The aim of this part of the work was to locate the pressure for which the band gap of CaMgF4 (Cmc2_1) equals 9.3 eV within a tolerance of 0.1 eV. The calculations were carried out with HSE06@PBE in GPAW. Prior to these calculations, the crystal structures were relaxed with PBE. Since runs are possible only at 0, 4, 8 and 16 GPa, the answer is restricted to these values.

Starting at 4 GPa, we obtain 9.1 eV. With the value below the target and only one run available, we probed the dependence with a calculation at 16 GPa, which gives 9.7 eV. From a linear estimate through the previous two runs, the target should lie at about 8.0 GPa. The closest setting that can be used is 8 GPa, and it gives 9.3 eV. This value lies within the tolerance, so the search was complete after three runs.

The table below lists all of the runs described above in the order in which they were performed.

| pressure (GPa) | band gap (eV) |
|---|---|
| 4 | 9.1 |
| 16 | 9.7 |
| 8 | 9.3 |